At which biaxial strain in the (110) plane does the mean nearest-neighbour distance of Ba3Mo2O7 (I4/mmm) come to 2.158 Å, within 0.003 Å? We answer this with PET-OMAD-S calculations in UPET 0.3.1. The search is limited to the settings -3, -2, -1 and 0 %.

At 0 %, the first run yields 2.194 Å. The value so far is too high. We know that stretching a crystal usually moves its atoms apart. The next setting is therefore -2 %. It gives 2.164 Å. Right direction, too small a step. The next run goes further, to -3 %. It returns 2.149 Å. The search ends without a match. Neighbouring settings -3 % and -2 % bracket the target 2.158 Å. Both results lie outside the tolerance. Setting -2 % comes closest, with 2.164 Å. Interpolating between the two gives about -2.4 %.

All runs from the steps above are collected below in the order in which they were made.

```json
[
  {"strain (%)": 0, "mean nearest-neighbour distance (Å)": 2.194},
  {"strain (%)": -2, "mean nearest-neighbour distance (Å)": 2.164},
  {"strain (%)": -3, "mean nearest-neighbour distance (Å)": 2.149}
]
```